Finding a crystal with a given work function among films with (11-20) faces that contain silicon

The question was which of 8 films with (11-20) faces that contain silicon came to a work function of 4.176 eV, within 0.050 eV. Candidates were calculated one after the other with PBEsol in GPAW.

Known from previous calculations, the mean nearest-neighbour distance of the candidates was as follows.

| candidate | crystal structure | film | mean nearest-neighbour distance (Å) |
|---|---|---|---|
| Si2Ge2SnC(11-20) | P3m1 | 7.6 Å | 2.175 |
| BaAlSi(11-20) | P-6m2 | 8.6 Å | 2.784 |
| Si3Ge2C(11-20) | P3m1 | 7.3 Å | 2.142 |
| CaAlSi(11-20) | – | 10 Å, Ca at the surface | 2.678 |
| Si3C(11-20) | R3m | 6.7 Å | 1.986 |
| Si5Pb(11-20) | P3m1 | 4.0 Å | 2.461 |
| BaSi2(11-20) | P-3m1 | 10.1 Å | 2.716 |
| TaSi3C4(11-20) | P3m1 | 4.7 Å | 1.854 |

Among films with (11-20) faces that contain silicon, a larger mean nearest-neighbour distance had mostly gone with a smaller work function in earlier results. The search was steered by this.

1. Started with TaSi3C4(11-20), which gave 4.697 eV.
2. Too high, so a crystal with a larger mean nearest-neighbour distance was taken next: Si3Ge2C(11-20) (mean nearest-neighbour distance 2.142 Å). It gave 4.687 eV.
3. To bring the value down toward the target, a larger mean nearest-neighbour distance was tried: Si5Pb(11-20), at 2.461 Å, which gave 4.480 eV.
4. Above target, so the search went to CaAlSi(11-20), whose mean nearest-neighbour distance of 2.678 Å is larger. Result: 4.162 eV.

Its result lay within the tolerance, so this was the crystal looked for. The search ended after four runs.